Which of 12 crystals that contain indium has a formation energy of -0.304 eV/atom, within 0.070 eV/atom? This is answered by calculating the formation energy of one candidate at a time, with PBE in SIESTA 5.4.2. For every candidate, the mean atomic mass is already known. It is given in the following table.

| candidate | structure | mean atomic mass (u) |
|---|---|---|
| In3Ni2Cu2Sn | Pmm2 | 88.46 |
| AlInBN3 | P2_1 | 32.44 |
| GaInO3 | R32 | 46.51 |
| InAg9AuSn | P4mm | 116.78 |
| InAg7O4 | C2/m | 77.83 |
| Ga3In4As5P2 | R3m | 78.93 |
| ZnIn2SiO6 | R-3 | 41.91 |
| YIn4N5 | R-3m | 61.82 |
| Sc4Al2InN7 | Cm | 31.90 |
| InB2AsN2 | Cm | 39.90 |
| Al2GaIn3Sb3As3 | Cm | 88.18 |
| In2B5P7 | R3m | 35.75 |

For crystals that contain indium, the mean atomic mass and the formation energy have mostly risen together in earlier results. Those with a higher mean atomic mass tend to have a higher formation energy, and this guides the choice. InAg9AuSn is calculated first, with a result of -0.023 eV/atom. To bring the result down, the search picks a crystal with a lower mean atomic mass: In3Ni2Cu2Sn (88.46 u). It gives 0.032 eV/atom. Against the rule of thumb, the result moved away from the target with In3Ni2Cu2Sn. The mean atomic mass does not account for everything, so the search goes on. To bring the result down, the search picks a crystal with a lower mean atomic mass: InAg7O4 (77.83 u). It gives -0.161 eV/atom. By a linear estimate from the last two results, the target corresponds to a mean atomic mass near 69.95 u. The closest remaining candidate is YIn4N5 (61.82 u), which yields -0.264 eV/atom. It matches the target of -0.304 eV/atom, so the search ends here.